Looking through films with (0001) faces for a given minimum direct gap

Which of 9 films with (0001) faces has a minimum direct gap of 0.43 eV, within 0.10 eV? We calculate the minimum direct gap for one candidate at a time with PBEsol in Quantum ESPRESSO.

The following table summarises what earlier calculations tell us about the mean nearest-neighbour distance of each candidate.

```
candidate       crystal structure                    film  mean nearest-neighbour distance (Å)
Al2O3(0001)                P3_121                   8.3 Å                               1.7108
GeO2(0001)                 P3_121                   9.5 Å                               1.7444
ZnSnO3(0001)                  R-3                   9.4 Å                               1.9751
Sr3CrN3(0001)              P6_3/m                   5.2 Å                               2.0699
Si5Se2O8(0001)                  –  9 Å, Se at the surface                               1.6808
Ga2O3(0001)                  R-3c                  13.5 Å                               1.8958
MgSnO3(0001)                  R-3                   4.7 Å                               1.9396
Y2O3(0001)                   R-3c                   5.0 Å                               2.0953
Zr2HfS6(0001)               P-3m1                   8.7 Å                               2.5419
```

For films with (0001) faces, earlier results suggest that the minimum direct gap is mostly smaller where the mean nearest-neighbour distance is larger. We let this guide the search.

For the first candidate, GeO2(0001), the calculation gives 3.61 eV. To bring the result down, we choose Zr2HfS6(0001), whose mean nearest-neighbour distance is larger at 2.5419 Å. The calculation gives 0.39 eV. So this is the crystal in question, and no further candidates need to be checked.